Matching a set Young's modulus within crystals of space group F222

Candidates: 13 crystals of space group F222. Target: a Young's modulus of 255 GPa, within 4 GPa. Method PET-MAD-S 1.6, code UPET 0.3.1, one candidate per run. Earlier calculations give the mean nearest-neighbour distance of each candidate:

| candidate | mean nearest-neighbour distance (Å) |
|---|---|
| HfNbGe4 | 2.673 |
| HfTiSi4 | 2.583 |
| TiWSi4 | 2.520 |
| TiTaSi2Ge2 | 2.570 |
| TiNbSi2Ge2 | 2.580 |
| ZrWSi4 | 2.582 |
| TaNbGe4 | 2.638 |
| HfTiSi2Ge2 | 2.626 |
| TiWSi2Ge2 | 2.555 |
| ZrTiSi2Ge2 | 2.635 |
| Cd2CuAuPb2 | 2.873 |
| TiVGe4 | 2.585 |
| HfWSi4 | 2.567 |

The choice follows a trend seen in earlier results for crystals of space group F222: where the mean nearest-neighbour distance is larger, the Young's modulus is mostly lower.

1. For ZrTiSi2Ge2, the first candidate, the Young's modulus comes out as 191 GPa.
2. Since the value is below the target, a candidate with a smaller mean nearest-neighbour distance follows: TiWSi2Ge2, at 2.555 Å. Result: 279 GPa.
3. The straight line through the last two results reaches the target at a mean nearest-neighbour distance of about 2.577 Å, and TiNbSi2Ge2 (2.580 Å) is closest among those left. It gives 255 GPa.

This is the crystal sought, and the search ends.